The goal is a crystal with a density of 5.581 g/cm³, within 0.100 g/cm³, from a pool of 11 crystals that contain tellurium. Calculations with vdW-DF-C09, run in SIESTA 5.4.2, check the candidates one by one. The mean atomic masses of all candidates are known from the start:

```
candidate         mean atomic mass (u)
Zn2TeSe (P3m1)                    84.3
SbAsTe2S (Cm)                     96.8
AlInTe2 (P-6m2)                   99.3
Cd4HgTe5 (Cm)                    128.8
Pt4Te2Se3S3 (Pm)                 114.1
Mg5Te4S (I4/mmm)                  66.4
InBiTeSe2 (R3m)                  121.9
Al4Te2SeS (P3m1)                  59.3
Al2TeSe (P6_3mc)                  65.1
KLiTe (P4/nmm)                    57.9
AlCuTe2 (I-42d)                   86.4
```

A pattern from earlier results for crystals that contain tellurium helps here: those whose mean atomic mass is higher mostly have a density that is higher.

For Mg5Te4S, the first candidate, the result is 4.458 g/cm³. The value falls short, which calls for a higher mean atomic mass. Next comes Zn2TeSe, with 84.3 u, and it yields 5.540 g/cm³. This is the crystal the search was looking for, found after two runs.